Using SIESTA and WC, a series of runs was performed on LaGa3Cu (I4mm) to locate the strain along [110] under uniaxial stress at which its density equals 7.244 g/cm³ within 0.005 g/cm³. Runs can be carried out at -1, 0, +1 and +2 % and at no other settings.

A first calculation at 0 % gives a value of 7.279 g/cm³.
So far the value is too high. It is known that stretching a crystal usually lowers its density. The search therefore continues with +1 %, and the result is 7.241 g/cm³.
This result is close enough to the target, within the stated tolerance, and the search ends at this point.